The aim of this part of the work was to locate the biaxial strain in its plane for which the maximum zone-centre phonon frequency without LO shift of NbSe2 (single layer) equals 277 cm⁻¹ within a tolerance of 1 cm⁻¹. The calculations were carried out with PBEsol in VASP. Since runs are possible only at 0, +1.2, +2.4 and +3.6 %, the answer is restricted to these values.

The search started from 0 %, which gives a value of 295 cm⁻¹. With the first run at the edge of the range giving too high a value, the search could continue in one direction only, and the run at +2.4 % then gave 277 cm⁻¹. This value lies within the tolerance, so the search was complete after two runs.